### Searching point defects in crystals that contain indium for a given gap between filled and empty levels

Which of 11 point defects in crystals that contain indium has a gap between filled and empty levels of 1.51 eV, within 0.10 eV? The gap between filled and empty levels is calculated for one candidate at a time with HISS in the unnamed code.

The table below lists the distance to the site's neighbours of each candidate, as known from earlier calculations.

```
candidate  crystal structure                      defect  mean distance to neighbours (Å)
CuInS2                 I-42d   W-doped, cell of 40 atoms                           2.3319
In2O3                   R-3c                      25% Li                           2.2318
InCuSe2                I-42d                      10% Sb                           2.7523
In4CdP4S                 R3m  Ge-doped, cell of 40 atoms                           2.4234
InAs             zinc blende                    6.25% Nb                           2.5836
Mg2InPN4              Pmn2_1  Ge-doped, cell of 64 atoms                           1.8675
InGaZnO4                 R3m  Ag-doped, cell of 28 atoms                           2.1696
In2S3                   R-3c  Fe-doped, cell of 40 atoms                           2.4999
In2CdO4               spinel                      25% Ga                           2.0271
Mg2InSbN4             Pmn2_1  Ag-doped, cell of 64 atoms                           2.2411
Na3InP2O8               C2/m   N-doped, cell of 42 atoms                           1.6416
```

Among point defects in crystals that contain indium, a larger distance to the site's neighbours has in earlier results mostly gone together with a smaller gap between filled and empty levels. The search draws on this tendency.

A first calculation for N-doped Na3InP2O8 gives a gap between filled and empty levels of 3.96 eV.

Since the value is too high, the next candidate should have a larger distance to the site's neighbours. For W-doped CuInS2 (2.3319 Å), the result is 0.94 eV.

The straight line through the previous two results points to a distance to the site's neighbours of about 2.2016 Å. The nearest candidate left is In2O3 with 25% Li, whose distance to the site's neighbours is 2.2318 Å. The result is 1.58 eV.

This value is close enough to the target of 1.51 eV. The search among the crystals ends here.